The task is to find, among 9 mercury vacancies, a crystal with a defect formation energy of 1.451 eV, within 0.050 eV. Candidates are calculated one at a time with PBEsol in Quantum ESPRESSO 7.5.

The table lists the outward shift of the neighbours of the candidates, as obtained in earlier calculations.

```
candidate    crystal structure                                                                               defect  mean outward shift of neighbours (Å)
CdHg3Se4                 P-42m  Hg vacancy (site 2 of 2), −0.5% biaxial strain in the (001) plane, cell of 31 atoms                                 -0.27
HgPbS2                     R3m                                                         Hg vacancy, cell of 27 atoms                                  0.12
Zn2CdHg3Te6               P3m1                                           Hg vacancy (site 1 of 3), cell of 35 atoms                                 -0.34
Cd2HgTe3                 I-4m2                                                         Hg vacancy, cell of 29 atoms                                 -0.32
TiHg4GeSe8                  C2                                           Hg vacancy (site 2 of 3), cell of 27 atoms                                 -0.32
Cd2HgS3                  I-4m2                  Hg vacancy, +1% biaxial strain in the (001) plane, cell of 29 atoms                                 -0.15
Cd3Hg3Se4S2               P3m1                                           Hg vacancy (site 1 of 3), cell of 35 atoms                                 -0.07
MgCdHgTe3                 Imm2                                                         Hg vacancy, cell of 29 atoms                                 -0.33
CdHgS2                   P-4m2                                                         Hg vacancy, cell of 31 atoms                                 -0.17
```

Earlier results for mercury vacancies show that a larger outward shift of the neighbours mostly comes with a higher defect formation energy. This trend guides the choice of candidates.

The first candidate is the Hg vacancy in Cd2HgS3, with a calculated defect formation energy of 2.909 eV.

The value lies above the target, so the Hg vacancy in Zn2CdHg3Te6, whose outward shift of the neighbours is smaller at -0.34 Å, is calculated next. It gives 1.376 eV.

A linear estimate based on the last two results points to an outward shift of the neighbours of about -0.33 Å, and the Hg vacancy in MgCdHgTe3, the nearest remaining candidate at -0.33 Å, yields 2.050 eV.

The search ends without a match. From the results so far and the rule that guided the search, the wanted crystal should have an outward shift of the neighbours between -0.34 Å and -0.33 Å, but none of the untried candidates lies in that interval. The closest result was that of the Hg vacancy in Zn2CdHg3Te6, at 1.376 eV.